# Choice of strain along [110] under uniaxial stress for a target maximum zone-centre phonon frequency without LO shift of ScInN2 (P4/mmm)

The aim is to find the strain along [110] under uniaxial stress at which the maximum zone-centre phonon frequency without LO shift of ScInN2 (P4/mmm) reaches 508.71 cm⁻¹, within 0.40 cm⁻¹. Calculations with PBEsol in VASP are used. The available settings are limited to -1, -0.5, 0, +0.5 and +1 %.

The run at 0 % comes first and gives 507.49 cm⁻¹. Too low, and the direction is not yet known. A probe at +1 % gives 511.70 cm⁻¹. The last two runs, joined by a straight line, point to about +0.29 %. The nearest setting, +0.5 %, gives 509.59 cm⁻¹. None of the available settings meets the target. The results for 0 % and +0.5 %, which are neighbours, enclose 508.71 cm⁻¹ but both lie outside the tolerance. Of the two, +0.5 % is closer, with 509.59 cm⁻¹. Linear interpolation gives an estimate of about +0.29 %.